This part records a search among 10 crystals that contain tellurium for a maximum zone-centre phonon frequency without LO shift of 187.15 cm⁻¹, within 10.00 cm⁻¹. Each candidate was calculated on its own with r2SCAN+D3(BJ) in VASP.

I already had the mean atomic mass of each candidate. The list follows.

```
candidate          mean atomic mass (u)
In2Te3 (R-3m)                     122.5
BiSbTe3 (P2/m)                    142.7
BiSbTe3 (R3m)                     142.7
As2Te2Se (R-3m)                    96.8
In2Te3 (Cmc2_1)                   122.5
SnTe2 (CdI2 type)                 124.6
BeTe (P-3m1)                       68.3
BiTeCl (P6_3mc)                   124.0
As2Te3 (C2/m)                     106.5
Al4TeSeS2 (P3m1)                   47.3
```

I chose candidates using a trend from earlier results for crystals that contain tellurium. Within this group, a higher mean atomic mass is mostly accompanied by a lower maximum zone-centre phonon frequency without LO shift. I calculated BiSbTe3 (P2/m) first. The result was 162.51 cm⁻¹. Too low. I picked SnTe2 next, with a lower mean atomic mass of 124.6 u, and obtained 156.39 cm⁻¹. With SnTe2 the value moved away from the target, which the rule of thumb did not predict. The mean atomic mass is not the whole story, and I continued. Since the result was too low, the next candidate needed a lower mean atomic mass. I chose In2Te3 (Cmc2_1), with 122.5 u, and got 190.77 cm⁻¹. This crystal is the one I was looking for, so the search ends here.